A crystal with a mean nearest-neighbour distance of 3.0829 Å (tolerance 0.0300 Å) is sought among 8 crystals that contain bismuth. Each candidate is calculated in turn, using rev-vdW-DF2 in Quantum ESPRESSO 7.5.

Candidates and their mean atomic masses, known in advance:

| candidate | mean atomic mass (u) |
|---|---|
| CoBiS3 (C2/m) | 72.8 |
| BiSCl (Pnma) | 92.2 |
| RuBiO3 (P4mm) | 71.6 |
| PbBi2Te4 (R-3m) | 162.2 |
| Ca2Bi2Se5 (P-3m1) | 99.2 |
| GaGe2BiS5 (P3m1) | 64.9 |
| BiTe (rock salt) | 168.3 |
| Cd3Bi2S2Cl8 (C2/m) | 73.5 |

In earlier results for crystals that contain bismuth, the mean nearest-neighbour distance is mostly larger where the mean atomic mass is higher. This was taken as a guide for the search among crystals that contain bismuth. For GaGe2BiS5, taken first, the mean nearest-neighbour distance is found to be 2.6254 Å. Since the result is too low, BiSCl follows, its mean atomic mass being higher at 92.2 u. It gives 2.7419 Å. To raise the value, Ca2Bi2Se5 is calculated (mean atomic mass 99.2 u, higher): 2.9122 Å. Below target, hence a candidate with a higher mean atomic mass: PbBi2Te4 (mean atomic mass 162.2 u) gives 3.1528 Å. Search closed without a match. From the results so far and the rule used to guide the search, the wanted crystal is expected to have a mean atomic mass between 99.2 u and 162.2 u, but none of the untried candidates falls in that range. The closest result was obtained for PbBi2Te4, at 3.1528 Å. Runs made: four runs.